**Tuning the mean nearest-neighbour distance of Cd4TeSe2S (Pm) through the biaxial strain in the (010) plane**

The goal is to find the biaxial strain in the (010) plane at which the mean nearest-neighbour distance of Cd4TeSe2S (Pm) comes to 2.5984 Å, give or take 0.0010 Å. The tool for this is Stillinger-Weber, run in LAMMPS 22 Jul 2025. Runs were possible at a fixed set of values, namely 0, +0.75, +1.5 and +2.25 %.

The first run, at +2.25 %, gives 2.6241 Å. A known effect guides the next step: stretching a crystal usually moves its atoms apart. The value so far is too high. So the search moves to +0.75 %. That run gives 2.6078 Å. The last two runs define a straight line. It hits the target at roughly −0.12 %. At 0 %, the nearest setting, the value is 2.5988 Å. This result is close enough to the target of 2.5984 Å. The search is over after three runs.